Goal: a band gap of 1.828 eV, within 0.080 eV, among 11 crystals that contain gallium. Candidates are calculated singly with MS2 in GPAW. Before these calculations, all structures were relaxed with a different method, PBE. The mean atomic mass of each candidate is already known and is listed below.

```
candidate    structure  mean atomic mass (u)
GaAlSb2            R3m                    85
Al2GaP3             Cm                    36
Ga2AgAu        Heusler                   111
YAlGa2N4            Cm                    39
Al2GaInN4           Pm                    37
GaIn2As3        P6_3mc                    87
Ga2PN             P3m1                    46
Al3GaSbAs2P       Amm2                    57
Ga2O3             C2/m                    37
Ga4SbAs2P           Pm                    73
Ga3In3SbAs5         Pm                    87
```

For crystals that contain gallium, earlier results link mean atomic mass and band gap: where the mean atomic mass is higher, the band gap is mostly smaller. This trend guides the choice.

Starting with Ga2AgAu, the band gap comes out as 0.000 eV.

Too low, so we move to a lower mean atomic mass. For Al3GaSbAs2P, with 57 u, the result is 0.965 eV.

The value falls short of the target. A crystal with a lower mean atomic mass is next, Al2GaP3 with 36 u, and it gives 2.092 eV.

From a straight line through the two latest results, the target lies at a mean atomic mass of roughly 41 u. We take YAlGa2N4, with 39 u, and obtain 1.783 eV.

The match is within the tolerance, so the search over crystals is complete.